At which biaxial strain in the (110) plane does the mean nearest-neighbour distance of PbTe (rock salt) reach 3.266 Å, within 0.003 Å? This is answered by calculations with rev-vdW-DF2 in CP2K 2026.2. Runs can be carried out at -1.5, -1, -0.5 and 0 %, and at no other setting.

At 0 %, the starting point, the result is 3.301 Å.

Result so far: too high. Physical basis for the next step: stretching a crystal usually moves its atoms apart. Next setting: -1 %, giving 3.268 Å.

This agrees with the target of 3.266 Å to within the tolerance, which ends the search after two runs.